The question is which of 12 crystals that contain copper reaches an elastic constant C11 of 116.37 GPa, within 7.00 GPa. Each candidate is calculated in turn, with MACE-MPA-0 in MACE.

Earlier calculations give the volume per atom of each candidate. The table lists them.

| candidate | structure | volume per atom (Å³) |
|---|---|---|
| InCuO2 | P6_3/mmc | 14.398 |
| Sc2CuAgO4 | P-6m2 | 13.695 |
| MnAlCdCu | P4mm | 14.972 |
| Ni4Cu5Pt | P4/mmm | 11.923 |
| CuAuSn2 | P-6m2 | 21.605 |
| Co3Cu2Pd | P3m1 | 12.181 |
| Mn3Al5Cu3Hg | P4mm | 13.744 |
| AlNiCu | I-4m2 | 14.346 |
| CdCu5O6 | P3m1 | 12.355 |
| MgAl3GaCuO8 | R3m | 10.002 |
| CoNiCu2 | P4mm | 11.459 |
| FeCu3Sb2 | P4mm | 16.044 |

For crystals that contain copper, earlier results link volume per atom and elastic constant C11. A larger volume per atom mostly comes with a lower elastic constant C11. The choice below follows this. Run 1 is for InCuO2. It gives 146.44 GPa. Too high. So the next candidate has a larger volume per atom. This is FeCu3Sb2, at 16.044 Å³. Result: 110.24 GPa. This crystal is the one sought. The search ends.